### Mean nearest-neighbour distance of GaS (P6_3mc) as a function of shear strain between [1-100] and [11-20]

The aim is to find the shear strain between [1-100] and [11-20] at which the mean nearest-neighbour distance of GaS (P6_3mc) reaches 2.3523 Å, within 0.0004 Å. Calculations with PBE+D3(BJ) in GPAW are used to answer this. Because the runs were restricted to 0, +1.12, +2.25 and +3.38 %, intermediate settings are not considered here.

For the first run, at +3.38 %, the value obtained is 2.3462 Å.

Because the opening run at the extreme end of the range already produced a value below the target, the search could move in one direction only. At +1.12 % the result was 2.3521 Å.

This lies within the tolerance, and the search ends.